**Search over biaxial strain in the (001) plane for a target volume per atom of NbW2Mo2 (Cm)**

The task is to find the biaxial strain in the (001) plane at which the volume per atom of NbW2Mo2 (Cm) reaches 16.53 Å³, within 0.03 Å³. This is determined by calculations with PBE in VASP. Calculations are available only at the following settings: 0, +1.2, +2.4 and +3.6 %.

The search starts at 0 %, with a result of 16.33 Å³.

The last value is too low. Because stretching a crystal usually gives it more volume, the search moves to +2.4 %. The result there is 16.77 Å³.

The linear estimate is +1.1 %. The next run is therefore at +1.2 %, and it gives 16.54 Å³.

This meets the target of 16.53 Å³ within the tolerance, and the search stops here.